My aim is a crystal among 10 crystals that contain titanium with a transverse speed of sound of 3.74 km/s, give or take 0.04 km/s. I run MACE-MPA-0+D3(BJ) calculations in MACE for one candidate after another.

I start from earlier calculations, which give the volume per atom for every candidate:

| candidate | volume per atom (Å³) |
|---|---|
| Ti4Ni4Si3Ge (P-43m) | 14.07 |
| Sr2HfTiO6 (Amm2) | 13.16 |
| ZrTi3Ni4Ge4 (P-43m) | 15.08 |
| BaSrTiSnO6 (I-4) | 13.10 |
| SrTiO3 (R3m) | 12.07 |
| HfTiPb2O6 (Amm2) | 13.56 |
| SrTi2PbO6 (Fm-3m) | 12.18 |
| TiSiO4 (F-43m) | 20.72 |
| TiSiO4 (I4_1md) | 9.15 |
| Ce3TiO8 (C2/m) | 12.34 |

Earlier results for crystals that contain titanium show that those with a larger volume per atom mostly have a lower transverse speed of sound, and I used this to guide my choice.

1. First I calculated SrTi2PbO6, and the transverse speed of sound is 3.94 km/s.
2. Since the result is too high, I moved to BaSrTiSnO6, whose volume per atom is larger at 13.10 Å³. The result is 3.88 km/s.
3. Drawing a straight line through the two latest results suggests a volume per atom of roughly 15.25 Å³. The closest remaining crystal is ZrTi3Ni4Ge4, at 15.08 Å³, which yields 3.25 km/s.
4. A straight line through the last two results puts the target at a volume per atom of about 13.54 Å³. Of the remaining candidates, HfTiPb2O6 comes nearest (13.56 Å³), and it gives 2.35 km/s.
5. The result for HfTiPb2O6 moved away from the target, against the rule of thumb, so the volume per atom is not all that counts. I continue the search. Since the result is too low, I moved to Sr2HfTiO6, whose volume per atom is smaller at 13.16 Å³. The result is 3.72 km/s.

This is the crystal I was looking for, so the search ends after five runs.